This memo tracks a search: for Be2Ge (antifluorite), what biaxial strain in the (110) plane brings the maximum zone-centre phonon frequency without LO shift to 380.92 cm⁻¹ within 0.60 cm⁻¹? Each run uses PBEsol in VASP. We can run the calculations at 0, +0.75, +1.5 and +2.25 % and at no other settings.

We start at 0 % and get 387.99 cm⁻¹. Too high at the very first setting, which was already at the edge of the range. So the search can only continue on one side, and +0.75 % is the next stop. It returns 385.67 cm⁻¹. The straight line through the two most recent runs hits the target around +2.29 %. At +2.25 %, the nearest available setting, we get 376.81 cm⁻¹. A linear estimate from the last two points puts the target near +1.55 %, so we run the closest setting, +1.5 %, and get 381.31 cm⁻¹. That is inside the tolerance, so the search stops here after four runs.